The question considered here is at which pressure the volume per atom of TaAlCoRu (P4mm) reaches 13.872 Å³, to within 0.020 Å³. It is answered by calculations with MACE-MPA-0 in MACE. Calculations can be performed only at the following settings: 0, 2, 4 and 6 GPa.

The first run, at 6 GPa, gives 13.645 Å³. At this stage the result is too low. It is known that pressure lowers the volume per atom, and the search therefore moves to 2 GPa, where the value is 13.869 Å³. This result agrees with the target of 13.872 Å³ within the tolerance, and the search ends after two runs.